You want to know what share of Ti replaced by Zr brings the lattice parameter a of TiNiGe (half-Heusler) to 5.6482 Å, give or take 0.0100 Å. I find out with PBEsol in the unnamed plane-wave code. The available runs cover 0, 25, 50, 75 and 100 %, with nothing in between.

Starting at 100 %, I get a value of 5.8208 Å.

The first run was made at an extreme of the available settings, and the value obtained was too high. Only the settings on one side therefore remain, and 75 % is taken next. It gives 5.7687 Å.

The linear estimate from the last two runs puts the target at about 17 %. At 25 %, the closest setting I can use, the value is 5.6551 Å.

This lies within the tolerance, so I stop the search.